The task is to find, among 9 crystals of space group I4/mmm that contain niobium, a crystal with a c-axis Drude plasma energy of 7.6 eV within 0.1 eV. We use r2SCAN in the unnamed plane-wave code and treat the candidates one by one.

The starting point is the volume per atom of each candidate, which earlier calculations supply as follows.

| candidate | volume per atom (Å³) |
|---|---|
| TiNb2CN2 | 10.63 |
| Nb2Ru | 16.54 |
| NbRu2 | 15.14 |
| ZrNb2CN2 | 11.44 |
| NbPt2 | 16.24 |
| TaNb2 | 18.01 |
| Nb2V | 16.47 |
| Ti2NbCN2 | 10.14 |
| HfNb2CN2 | 11.27 |

Among crystals of space group I4/mmm that contain niobium, a larger volume per atom mostly goes with a higher c-axis Drude plasma energy, as earlier results show. The search uses this relation to choose its candidates.

A first calculation, for NbRu2, returns 3.7 eV.

We are below the target and move to Nb2Ru, whose volume per atom of 16.54 Å³ is larger. This gives 5.0 eV.

The value lies below the target. We therefore choose TaNb2, with a larger volume per atom of 18.01 Å³, and obtain 7.6 eV.

This crystal matches the target 7.6 eV and ends the search after three runs.